This section determines, by MACE-MPA-0 calculations in MACE, the strain along [010] under uniaxial stress for which the uniaxial stress of Mn2GaPt (Pmmm) is 2.394 GPa, within 0.200 GPa. No settings other than -2, -1, +1 and +2 % are accessible to calculation.

At -1 %, the first run yields -0.717 GPa.

At this stage the result was too low. It is known that more stretching needs more tensile stress. Accordingly, the search moved to +2 %, where the calculated value was 2.411 GPa. This result lies within the tolerance, and the search ended.